# Selecting among crystals of four elements a crystal with a prescribed effective electron mass

Using r2SCAN-L in VASP, the effective electron mass is calculated for one candidate after another, in order to find which of 11 crystals of four elements reaches 0.16 mₑ within 0.04 mₑ. The values of minimum direct gap from earlier calculations are collected in the following table.

```
candidate   structure  minimum direct gap (eV)
Mg2ScCuS4       I-42m                    2.264
AlGaB2N4          R3m                    3.672
Mg2AlCuS4       I-42m                    2.452
Zn4CdSe3S2      I-4m2                    1.521
HfTi2SiC4        P3m1                    1.024
Mg4CdSe3S2      I-4m2                    2.450
Ga2CdSiAs4      I-42m                    0.556
SiGeSn2O8       I-4m2                    1.964
AlAg2BSe4         I-4                    1.645
LiAlC2O6          R-3                    5.487
AlAu2BSe4         I-4                    0.552
```

Earlier results for crystals of four elements show that those with a larger minimum direct gap mostly have a larger effective electron mass. This guides the choice of candidates.

The first candidate is Mg4CdSe3S2, whose effective electron mass comes out as 0.24 mₑ. To lower the result, the search moves to a smaller minimum direct gap: Mg2ScCuS4, with 2.264 eV, gives 1.04 mₑ. The result for Mg2ScCuS4 moved away from the target, contrary to the rule of thumb. The minimum direct gap is therefore not all that determines the result. The search continues. Since the value is too high, a candidate with a smaller minimum direct gap is chosen, namely AlAu2BSe4 (0.552 eV). The calculation gives 0.09 mₑ. The last two results suggest, by a linear estimate, a minimum direct gap of about 0.678 eV. Ga2CdSiAs4 is closest among those left, at 0.556 eV. It yields 0.05 mₑ. Against the rule of thumb, the result for Ga2CdSiAs4 lies further from the target. Evidently the minimum direct gap does not account for everything, and the search goes on. As the value falls short of the target, the next candidate should have a larger minimum direct gap. This is Zn4CdSe3S2, at 1.521 eV, which gives 0.14 mₑ. The result matches the target of 0.16 mₑ within the tolerance, so this crystal is the one looked for, found after five runs.